## Searching crystals of space group C2 for a target band gap

The aim is to find, among 13 crystals of space group C2, a crystal whose band gap comes to 3.8 eV within 0.2 eV. The band gap of one candidate at a time is calculated with WC in GPAW. The calculations start from crystal structures that had previously been relaxed with PBE.

The known mean atomic masses of the candidates are given in the table that follows.

```
candidate    mean atomic mass (u)
Si2SnO6                        30
Nb4As3P                        78
MgHg3Ge2Se8                   100
KLiTaNbO6                      42
LaTa2AlSe8                     97
ZrSiO4                         31
SiGe3Sn6Pb2                   114
NaLiTaNbO6                     40
Al5Sb2AsP2                     52
CdSnTeSe                      109
Si2Ge3Sn6Pb                    99
Ge2SnO6                        40
Si2GeO6                        25
```

For crystals of space group C2, earlier results show that the mean atomic mass and the band gap mostly move in opposite directions, with a higher mean atomic mass usually meaning a smaller band gap. This pattern guided which candidates were tried.

The first candidate is Si2GeO6, which gives 4.6 eV. That result is too high, so the next candidate is a crystal with a higher mean atomic mass: NaLiTaNbO6, whose mean atomic mass is 40 u. It gives 3.8 eV. This crystal is therefore the one the search was looking for, found after two runs.